A target volume per atom of 21.79 Å³, with a tolerance of 0.03 Å³, is set for SiGe (P-6m2). The required biaxial strain in the (10-10) plane is located by calculations with PET-OMat-S in UPET. Calculations can be carried out at -1.5, -1, -0.5 and 0 % and at no other settings.

A value of 21.96 Å³ results from the initial run at 0 %.

Because stretching a crystal usually gives it more volume, and the value so far is too high, the search was moved to −1 %. A value of 21.62 Å³ was found.

The last two runs, joined by a straight line, point to about −0.50 %. The nearest setting that can be used is −0.5 %, where 21.79 Å³ is found.

The result is close enough to 21.79 Å³, so the search is ended. In total, three runs were made.